Calculations with SCAN, performed in VASP, are used to find the pressure at which Ti (hcp) has a volume per atom of 15.92 Å³, allowing a deviation of 0.08 Å³. Calculations are available only at the settings 0, 5, 10 and 15 GPa.

The initial run is made at 5 GPa and gives 16.44 Å³. It is established that pressure lowers the volume per atom. Since the value so far is too high, the search moved to 15 GPa, where the calculation gave 15.43 Å³.

The last two results, joined by a straight line, point to about 10.1 GPa. Since the nearest available setting is 10 GPa, the next run is made there. It gives 15.88 Å³. That result is within the tolerance, and the search is complete after three runs.

Each run mentioned above appears in the table below, listed in the order of its calculation.

| pressure (GPa) | volume per atom (Å³) |
|---|---|
| 5 | 16.44 |
| 15 | 15.43 |
| 10 | 15.88 |